**Finding the biaxial strain in the (0001) plane that gives SiPbAs2 (R3m) the wanted volume per atom**

Which biaxial strain in the (0001) plane gives SiPbAs2 (R3m) a volume per atom of 27.5 Å³, within 0.1 Å³? Calculations with PBE+D3(BJ) in VASP settle this. We can run the calculations only at -1.5, -0.75, 0, +0.75 and +1.5 %.

We begin with +1.5 %, which gives 29.0 Å³. With the value too high, we turn to 0 %, because stretching a crystal usually gives it more volume. This run gives 28.3 Å³. A straight line through the last two runs reaches the target at about -1.71 %. The nearest available setting is -1.5 %, which gives 27.5 Å³. That is within the tolerance, so no further runs are needed.